# Tuning the in-plane stress of NbO (Pm-3m) by biaxial strain in the (001) plane

The question addressed here is at which biaxial strain in the (001) plane the in-plane stress of NbO (Pm-3m) equals -14.5 GPa to within 1.0 GPa. Calculations with r2SCAN in the unnamed code are used to answer it. The available runs are restricted to the settings -2, -1, +1 and +2 %.

The first run, at -1 %, gives -6.7 GPa.

It is known that more stretching needs more tensile stress. With the present value too high, the appropriate next setting is -2 %, and it gives -14.2 GPa.

The value is within the tolerance of the target, so the search stops here, after two runs in total.